## SrWO4 (I4_1/a): effective hole mass against biaxial strain in the (001) plane

We look for the biaxial strain in the (001) plane at which SrWO4 (I4_1/a) has an effective hole mass of 2.38 mₑ. A deviation of up to 0.02 mₑ is accepted. Each run is an r2SCAN calculation with VASP 6.6.1. Only the settings -4.5, -3, -1.5 and 0 % are available for runs.

The search begins at 0 %, with a result of 2.51 mₑ. The opening run used one end of the settings. Its value is above what we want. Only the settings on one side can help now. With -1.5 %, the result is 2.39 mₑ. That is close enough to 2.38 mₑ. We stop after two runs.